Target: a volume per atom of 11.15 Å³ for Nb2CN (P4/mmm), within 0.02 Å³, to be reached by adjusting the biaxial strain in the (001) plane. Runs use r2SCAN in VASP 6.6.1. Possible settings: -1, -0.5, 0, +0.5 and +1 % only.

A first calculation at 0 % yields 10.98 Å³.

Stretching a crystal usually gives it more volume. With the current value too low, that points to +1 %, which gives 11.15 Å³. Target reached within the tolerance after two runs, so no further runs are needed.